At which biaxial strain in the (0001) plane does the minimum direct gap of CdPbSe2 (R-3m) reach 0.88 eV, within 0.01 eV? r2SCAN calculations in VASP 6.6.1 are used to find out. Runs are available only at -1.5, 0, +1.5 and +3 %.

We begin at 0 % and obtain 0.97 eV. This is too high, and one run does not show which way to go, so a second run is made at +1.5 %. It gives 0.88 eV. The search is complete after two runs, since this value is within the tolerance.